Goal: which of 10 crystals that contain tellurium has a shear modulus of 24 GPa, within 1 GPa? Shear modulus calculated one candidate at a time, with optB88-vdW in SIESTA 5.4.2. Each candidate already has a calculated formation energy. The values are below.

```
candidate           formation energy (eV/atom)
Sc4GeTe7 (P-3m1)                         -1.08
HgTe (zinc blende)                       -0.14
CdTe (wurtzite)                          -0.38
Zn4TeSe3 (R3m)                           -0.61
HgTe (wurtzite)                          -0.17
Y4PTe3 (Pm-3m)                           -1.44
HgTe (NiAs type)                         -0.09
Zn6Te2Se3S (P3m1)                        -0.62
MoTeSe (P-6m2)                           -0.43
ZnBeTeSe (P3m1)                          -0.50
```

Earlier results on crystals that contain tellurium: as the formation energy rises, the shear modulus mostly falls. A higher formation energy usually means a lower shear modulus. This guides which candidate to try.

Run 1 is CdTe. Its shear modulus comes out at 10 GPa. This is below the target, so a crystal with a lower formation energy is next: Sc4GeTe7, with -1.08 eV/atom. It gives 24 GPa. So this crystal meets the target of 24 GPa. Search finished after two runs.